This section describes how I searched for the strain along [111] under uniaxial stress at which the transverse strain of Si7Ge (P-43m) equals -0.174 % within 0.040 %, with calculations at the MACE-MPA-0 level in MACE 0.3.16. Only -2, -1, +1 and +2 % can be used as settings.

A first run at +2 % results in -0.371 %. The value so far is too low. Since a crystal that is stretched in one direction usually shrinks across it, I moved to -1 %, which gave 0.205 %.

A linear estimate from the last two points gives about +1.0 %, so I chose the nearest available setting, +1 %. This yields -0.188 %. That is close enough to the target of -0.174 %, and no further runs were needed.